### HfTiPb2O6 (Fm-3m): solving for the biaxial strain in the (001) plane at a wanted density

Question: at what biaxial strain in the (001) plane does the density of HfTiPb2O6 (Fm-3m) reach 9.16 g/cm³, within 0.01 g/cm³? I answered this with r2SCAN calculations in VASP. There are no runs outside 0, +0.75, +1.5 and +2.25 %, so intermediate settings cannot be checked.

The initial calculation at 0 % gives 9.44 g/cm³. Current result: too high. Stretching a crystal usually lowers its density, so the correction points one way, and +0.75 % is the next run. It gives 9.35 g/cm³. A straight-line estimate through the last two runs gives about +2.33 %. Running the nearest setting, +2.25 %, yields 9.16 g/cm³. That is within the tolerance of the target, so the search stops here after three runs.

The table below lists every run from this procedure in the order it was carried out.

| strain (%) | density (g/cm³) |
|---|---|
| 0 | 9.44 |
| 0.75 | 9.35 |
| 2.25 | 9.16 |